### Biaxial strain in the (0001) plane needed to reach a target minimum direct gap in AlBi3O6 (R3)

Using PBE in Quantum ESPRESSO 7.5, we determine at which biaxial strain in the (0001) plane the minimum direct gap of AlBi3O6 (R3) comes to 2.703 eV, within 0.020 eV. The runs were limited to -3, -1.5, 0, +1.5 and +3 %, and any answer has to be chosen from among these settings.

Run one is made at 0 %. It gives 2.546 eV.

This is too low, and with only one run it is not yet clear which way to go. A second run is therefore made at +1.5 %, giving 2.413 eV.

A linear estimate from the last two results puts the target near −1.8 %. We run the closest available setting, −1.5 %, and obtain 2.655 eV.

Since the last step helped but fell short, we move further, to −3 %, where the value is 2.708 eV.

This meets the target within the tolerance, and the search stops after four runs.